Among 11 crystals that contain scandium, a crystal with a density of 4.6 g/cm³, to within 0.1 g/cm³, was sought. Candidates were calculated one after another with PBE, using SIESTA 5.4.2. The following table gives the mean atomic mass of each candidate, which was known before the search began.

```
candidate       structure  mean atomic mass (u)
ScPtSb       half-Heusler                120.60
ScAlGaIn3N6            Cm                 47.51
ScInO3                R-3                 41.55
Ba2Sc3Au3O8           R32                 70.53
Sc2NbO5            Cmc2_1                 32.85
Y2ScAlO6               R3                 34.57
Mg3ScGaO6             R3m                 25.78
Na2ScAgF6           Fm-3m                 31.28
ScNbO4               Cmmm                 33.64
ScAl2In3N6             Cm                 43.95
ScPdC2             P4/nmm                 43.85
```

Earlier results for crystals that contain scandium showed that those with a higher mean atomic mass mostly had a higher density, and this guided the choice of candidates.

For Mg3ScGaO6, the first candidate, the calculated density was 3.6 g/cm³. Being too low, the result led to the choice of ScInO3, a crystal with a higher mean atomic mass of 41.55 u, which yielded 5.4 g/cm³. A straight line through the last two results put the target at a mean atomic mass of about 34.54 u. Of the candidates left, Y2ScAlO6 came nearest, at 34.57 u, and it gave 4.9 g/cm³. By a linear estimate from the two latest results, the target corresponds to a mean atomic mass of about 30.38 u. The closest remaining candidate, Na2ScAgF6 at 31.28 u, yielded 3.1 g/cm³. The value lay below the target, so the search moved to a higher mean atomic mass. For ScNbO4, with 33.64 u, the calculation gave 4.6 g/cm³. The crystal was therefore the one sought, and the search concluded.